# Finding the pressure at which HgF (I4/mmm) reaches the wanted band gap

For HgF (I4/mmm), the aim is to find the pressure at which the band gap becomes 1.406 eV, within 0.010 eV. This was done with optPBE-vdW, using VASP 6.6.1. I should say that runs are possible at 0, 0.5, 1 and 1.5 GPa and at nothing in between.

I started at 0 GPa, which gave 1.555 eV. The first run was at one end of the available settings, and its result came out too high. That leaves only the settings on one side, so the next run used 1 GPa, which gives 1.408 eV. This result is close enough to 1.406 eV, so no further runs are needed. The search took two runs in total.